Goal: find the strain along [010] under uniaxial stress at which Ba3HfTi2O9 (Pmm2) has a volume per atom of 13.740 Å³, give or take 0.008 Å³. Method: PBE in VASP 6.6.1. The runs are limited to the following settings: -1.6, -0.8, 0, +0.8 and +1.6 %.

Starting at 0 % gives 13.821 Å³.

The value so far is too high. Since stretching a crystal usually gives it more volume, the next run goes to -0.8 %, which gives 13.780 Å³.

A linear estimate gives about -1.58 %. The closest available setting is -1.6 %, with 13.743 Å³.

Good enough. The search ends here, after three runs in total.